### Candidates among crystals of space group P3m1 for a specified band gap

I search 10 crystals of space group P3m1 for a band gap of 0.300 eV ± 0.050 eV, calculating one candidate after another with PBEsol in GPAW 26.7.0.

Known formation energies from earlier calculations, one per candidate:

<table>
<tr><th>candidate</th><th>formation energy (eV/atom)</th></tr>
<tr><td>InCuAgPd3</td><td>−0.28</td></tr>
<tr><td>VWC2</td><td>0.30</td></tr>
<tr><td>MgZn4CdO6</td><td>−1.56</td></tr>
<tr><td>ZnBeCd4Te4Se2</td><td>−0.38</td></tr>
<tr><td>Ti2AlCu</td><td>−0.10</td></tr>
<tr><td>Y3Al2InN6</td><td>−1.12</td></tr>
<tr><td>InAgAuSb</td><td>−0.10</td></tr>
<tr><td>LuCuIN</td><td>−0.85</td></tr>
<tr><td>MgZnCdSe3</td><td>−0.80</td></tr>
<tr><td>Zr3Hf2TiN6</td><td>−1.91</td></tr>
</table>

Earlier results for crystals of space group P3m1 show that those with a higher formation energy mostly have a smaller band gap. I use this to guide the choice. The search begins with InCuAgPd3, with a band gap of 0.000 eV. Below the target, so the next candidate should have a lower formation energy. MgZnCdSe3, at −0.80 eV/atom, gives 0.988 eV. Fitting a straight line to the last two results gives a formation energy of about −0.44 eV/atom. The nearest candidate left is ZnBeCd4Te4Se2, at −0.38 eV/atom, which gives 0.294 eV. It matches the target of 0.300 eV, and I stop after three runs.